Finding a crystal with a chosen elastic constant C44 among crystals that contain calcium

Which of 15 crystals that contain calcium has an elastic constant C44 of 43.9 GPa, within 2.0 GPa? I calculate the elastic constant C44 candidate by candidate with SevenNet-l3i5 in SevenNet.

Known values of the mean nearest-neighbour distance, from earlier calculations, for each candidate:

| candidate | structure | mean nearest-neighbour distance (Å) |
|---|---|---|
| Ca2TiRuO6 | P4/mmm | 2.10 |
| SrCaCu2Se4 | P4/mmm | 2.63 |
| BaCaZr2O6 | P4/mmm | 2.26 |
| CaGaO | P4/nmm | 2.37 |
| CaNb2PbO6 | P4/mmm | 2.20 |
| Ca3TiAs2C | P-6m2 | 2.64 |
| CaZrTi2O6 | Fm-3m | 2.10 |
| CaHf2SnO6 | P4/mmm | 2.22 |
| K2CaF4 | I4/mmm | 2.33 |
| SrCaWMoO8 | I-4 | 1.94 |
| SrCaRu2O6 | P4/mmm | 2.13 |
| Ca2ZnCdSe4 | P4/mmm | 2.90 |
| Ca3ZnO4 | P4/mmm | 2.25 |
| Ca3AsN | Pm-3m | 2.58 |
| Ca2TiNbO6 | P4/mmm | 2.11 |

Guide for the search: among crystals that contain calcium, earlier results show that a larger mean nearest-neighbour distance mostly comes with a lower elastic constant C44.

For the first candidate, CaGaO, the result is 23.4 GPa.

The last value is too low. I continue with Ca2TiRuO6, whose mean nearest-neighbour distance of 2.10 Å is smaller, and get 62.1 GPa.

I estimate with a straight line through the last two results that the target lies at a mean nearest-neighbour distance of about 2.23 Å. The nearest remaining candidate, CaHf2SnO6 (2.22 Å), gives 58.9 GPa.

The value is above the target. I move to BaCaZr2O6, whose mean nearest-neighbour distance is larger (2.26 Å), and obtain 44.7 GPa.

This crystal is the one I was looking for, so the search ends here.